For TaNbO4 (Cmmm), the question is which pressure gives a lattice parameter a of 7.0321 Å within 0.0040 Å. Each run is a PBE calculation in VASP. The entries for this crystal cover 0, 3, 6 and 9 GPa and no other settings.

First run: 0 GPa, giving 7.0559 Å. The value so far is too high. Since pressure usually shortens the lattice parameters, the next run uses 3 GPa, which gives 7.0305 Å. With this run the target of 7.0321 Å is reached within the tolerance, after two runs in all. By interpolation between runs, 7.0321 Å corresponds to roughly 2.81 GPa.